Reaching a target mean nearest-neighbour distance in Si2GeN4 (Pm) by adjusting the strain along [010] under uniaxial stress

The question is at which strain along [010] under uniaxial stress the mean nearest-neighbour distance of Si2GeN4 (Pm) reaches 1.745 Å, within 0.001 Å. Calculations with PET-OMAD-S in UPET 0.3.1 are used to answer it. Runs can be carried out at -3, -1.5, 0, +1.5 and +3 %, and at no other setting.

Starting at 0 %, the calculation returns 1.750 Å. The value so far is too high. It is known that stretching a crystal usually moves its atoms apart. The next run therefore uses -1.5 %, which gives 1.746 Å. The target of 1.745 Å is thus met within the tolerance. The search ends after two runs.